The task is to find the pressure at which La2PdO4 (I4/mmm) has a mean nearest-neighbour distance of 2.2267 Å, within 0.0020 Å. For this, calculations are made with PBE in VASP. It should be kept in mind that runs are possible at 0, 2, 4, 6 and 8 GPa and at no other settings.

A value of 2.2438 Å is found in the first run, which is made at 0 GPa. A value that is too high has been obtained. As pressure usually brings the atoms closer together, the next run is made at 4 GPa. This run yields 2.2271 Å. The target is therefore met within the tolerance, and the search ends here after two runs.